At which strain along [001] under uniaxial stress does the density of BaNaTiBiO6 (F-43m) reach 6.147 g/cm³, within 0.007 g/cm³? We answer this with calculations using PBE in GPAW. Only the following settings can be used in a run: -2, -1, 0, +1 and +2 %.

At 0 %, the first run gives 6.222 g/cm³. At this point the result is too high. It is known that stretching a crystal usually lowers its density. Applying this, the next setting is +1 %, and the run gives 6.187 g/cm³.

The linear estimate from the last two runs is about +2.1 %. At +2 %, the nearest available setting, the result is 6.151 g/cm³. No further runs are needed, because this value is within the tolerance. In total, the search took three runs.